### Adjusting biaxial strain in the (001) plane to obtain a given volume per atom for NaFe4Sb12 (Im-3)

Aim: the biaxial strain in the (001) plane that brings the volume per atom of NaFe4Sb12 (Im-3) to 24.56 Å³, within 0.08 Å³. Method: PBE in VASP. The set of settings I can compute is fixed to 0, +1.5, +3 and +4.5 %, and no other setting can be checked.

I begin with a run at 0 % and obtain 22.93 Å³. The result so far is too low. Since stretching a crystal usually gives it more volume, I move to +1.5 %, which gives 23.48 Å³. A straight line through the last two runs reaches the target at about +4.4 %. The nearest available setting is +4.5 %, which gives 24.60 Å³. This is close enough to 24.56 Å³, so no further run is needed.